At which pressure does the volume per atom of LaYO3 (P3m1) reach 14.29 Å³, within 0.04 Å³? We answer this with PET-MAD-S 1.6 calculations in UPET 0.3.1. We can only run the calculation at 0, 1.5, 3 and 6 GPa. No other settings are available.

At 0 GPa, the first run gives 14.98 Å³. The last run gives a value that is too high. The next setting follows from the fact that pressure lowers the volume per atom. It is 1.5 GPa, and it gives 14.79 Å³.

Fit a straight line to the last two points. It predicts the target at about 5.4 GPa. So we try 6 GPa, which gives 14.28 Å³. This meets the target. The search is over after three runs.